Among 10 crystals of three elements, we look for a minimum direct gap of 0.72 eV, within 0.09 eV, and run PBEsol+D3 in GPAW on one candidate at a time. The structures come from a prior relaxation with r2SCAN+D3(BJ). We start from the mean atomic mass, which the table gives for each candidate.

```
candidate        mean atomic mass (u)
GeSn2Se6 (C2/m)                 87.10
Ga2TeS (R3m)                    74.78
Hg2ICl (I4mm)                  140.88
Ge2H2O3 (R-3)                   27.90
In8Se5S3 (P3m1)                 88.10
Ga2TeSe (P-6m2)                 86.50
HgPbSe2 (R3m)                  141.43
Bi3SbTe6 (Pm)                  151.43
MgSnO2 (P2_1/m)                 43.75
H8C9S (P2_1/c)                   8.23
```

The search draws on earlier results for crystals of three elements, in which the minimum direct gap is mostly smaller where the mean atomic mass is higher.

We begin with MgSnO2, which gives 2.32 eV. Since the value lies above the target, we choose a higher mean atomic mass and calculate In8Se5S3 (88.10 u), which gives 0.45 eV. A linear estimate from the last two results suggests a mean atomic mass of about 81.70 u. Among those left, Ga2TeSe is closest with 86.50 u. Its result is 0.18 eV. The rule of thumb fails for Ga2TeSe, whose result moves away from the target, showing that the mean atomic mass does not settle everything. The search proceeds. Since the value lies below the target, we choose a lower mean atomic mass and calculate Ga2TeS (74.78 u), which gives 0.66 eV. It is the crystal the search is after, so no further candidate is checked.